This search looks among 13 crystals of space group R-3m for one with a mean nearest-neighbour distance of 2.2425 Å, within 0.0400 Å. Candidates are calculated one by one with LDA in GPAW.

All candidates have a known mean atomic mass. The table gives these values.

| candidate | mean atomic mass (u) |
|---|---|
| Ge2SeS | 64 |
| Si3C | 24 |
| ZrHf | 135 |
| NaGaF4 | 28 |
| Mn2Co4SiSb | 62 |
| Pb2SeS | 131 |
| Pb2TeSe | 155 |
| ZrTaC2 | 74 |
| Sn2SeS | 87 |
| KTlTeCl6 | 65 |
| Sc | 45 |
| NaSbN2 | 43 |
| ZnCu | 64 |

Earlier results for crystals of space group R-3m show a trend. Those with a higher mean atomic mass mostly have a larger mean nearest-neighbour distance. We use this to guide the choice.

We start with Mn2Co4SiSb, which gives 2.3578 Å.

Too high. A crystal with a lower mean atomic mass is next. Sc has 45 u and gives 3.1211 Å.

This goes against the rule of thumb. Sc moved the result away from the target, so other factors besides the mean atomic mass matter. The search continues. Since the value is too high, we move to a lower mean atomic mass. The candidate is Si3C (24 u), which gives 1.8952 Å.

The last two results, on a straight line, put the target near 30 u in mean atomic mass. The nearest remaining candidate, NaGaF4 (28 u), gives 2.0195 Å.

This is under the target. Next is NaSbN2, with a higher mean atomic mass of 43 u. The result is 2.2191 Å.

The value fits the target within the tolerance. The search ends after five runs.